## The mean nearest-neighbour distance of Rb3As (P6_3/mmc) as a function of thickness of a film with (0001) faces

At which thickness of a film with (0001) faces does the mean nearest-neighbour distance of Rb3As (P6_3/mmc) reach 3.6152 Å, within 0.0040 Å? We answer this with PET-OMat-S calculations in UPET. Only the settings 5.4, 10.9, 16.3 and 21.8 Å are available for runs.

The first run, at 10.9 Å, gives 3.6353 Å. This is too high, and one run does not show which way to go. A second run at 21.8 Å gives 3.6040 Å. We now know the answer lies between 10.9 Å and 21.8 Å. At 16.3 Å the result is 3.6145 Å. The result lies within the tolerance, and the target of 3.6152 Å is met after three runs.